## Screening of crystals that contain carbon for a given static permittivity

Objective: a static permittivity of 12.09 ± 0.50 among 14 crystals that contain carbon. Method: PBE in Quantum ESPRESSO, one candidate per run.

The minimum direct gap of each candidate is known from earlier calculations and is listed below.

| candidate | minimum direct gap (eV) |
|---|---|
| SrCN2 (R-3m) | 4.2 |
| CaCO3 (Ama2) | 4.9 |
| SiGeC4N8 (P-43m) | 4.4 |
| CO2 (P4_32_12) | 6.8 |
| GeSiC2 (P6_3mc) | 3.2 |
| CaC2 (I4/mmm) | 2.4 |
| LiBC (P6_3/mmc) | 1.4 |
| SiC (zinc blende) | 4.5 |
| LiC (Immm) | 3.6 |
| Li2CO3 (C2/c) | 5.2 |
| MgC2 (I4/mmm) | 3.5 |
| MgCO3 (R-3c) | 5.7 |
| SrC2 (I4/mmm) | 2.5 |
| GeC (zinc blende) | 3.2 |

In earlier results for crystals that contain carbon, minimum direct gaps and static permittivities mostly moved in opposite directions: a larger minimum direct gap, a lower static permittivity. This trend guides the selection here.

The search begins with SrC2, for which the result is 10.23. Too low. Moving to a smaller minimum direct gap, CaC2 (2.4 eV) is calculated and yields 10.51. The value falls short of the target. Next is LiBC, which has a smaller minimum direct gap (1.4 eV). Result: 16.95. Search stopped. Judging by the results and the rule that guided the search, the minimum direct gap of the wanted crystal should lie between 1.4 eV and 2.4 eV. None of the candidates left untried has a minimum direct gap in that range. The closest result came from CaC2, at 10.51. In total, three runs were made.